## Which of the crystals of three elements has the wanted band gap?

We have 13 crystals of three elements. We look for one with a band gap of 3.63 eV, within 0.20 eV. Each candidate is calculated separately with PBE0@PBE, using GPAW. The crystal structures were relaxed beforehand with PBEsol.

For every candidate we already know the mean atomic mass. The table gives it.

```
candidate         structure  mean atomic mass (u)
KZnF3      cubic perovskite                  32.3
MgZnO2                 Pmm2                  30.4
LiGaSe2               P-4m2                  58.7
AlAgO2             P6_3/mmc                  41.7
SiGe3O8                 R-3                  31.2
BaZrO3     cubic perovskite                  55.3
Al4BAs5                Imm2                  49.3
Al2B3N5                  C2                  15.6
Ca3AsI3               Pm-3m                  82.3
Mg3CdO4                Amm2                  31.2
NaPF6                 Fm-3m                  21.0
WSb2O6                 Aea2                  58.2
Ga3AsP2                P3m1                  57.7
```

To choose, we look at earlier results for crystals of three elements. There, a smaller band gap mostly goes with a higher mean atomic mass. We start with MgZnO2. The result is 4.69 eV. We are too high. A crystal with a higher mean atomic mass should help. AlAgO2 has 41.7 u and gives 3.60 eV. This is the crystal sought. We found it after two runs.